Adjustment of biaxial strain in the (001) plane to reach a set volume per atom for GaAs (zinc blende)

The question was at which biaxial strain in the (001) plane the volume per atom of GaAs (zinc blende) would be 24.60 Å³, with a tolerance of 0.05 Å³. It was answered by runs with PBE in CP2K. The available settings were limited to -1.2, 0, +1.2 and +2.4 %, and no runs were made at other values.

The first run, at 0 %, gave 23.97 Å³. It was known that stretching a crystal usually gives it more volume. As the value was too low, +1.2 % was chosen next, and it gave 24.31 Å³. The straight line through the two most recent results crossed the target near +2.2 %. At +2.4 %, the nearest available setting, the result was 24.63 Å³. The target of 24.60 Å³ was thereby met within the tolerance, and the search ended after three runs.